You want to know what strain along [111] under uniaxial stress brings the volume per atom of Pd3Sn (Cu3Au type) to 16.12 Å³, give or take 0.01 Å³. I find out with rev-vdW-DF2 in VASP. Keep in mind that the setup allows -0.5, 0, +0.5 and +1 % and nothing else.

I start at 0 % and get 16.09 Å³.

So far the value comes out too low. I choose +1 % next because stretching a crystal usually gives it more volume, and it gives 16.16 Å³.

Going by a straight line through the last two points, the target lies at about +0.43 %. So I take +0.5 %, the nearest setting, which gives 16.12 Å³.

It falls within the tolerance, which ends the search after three runs.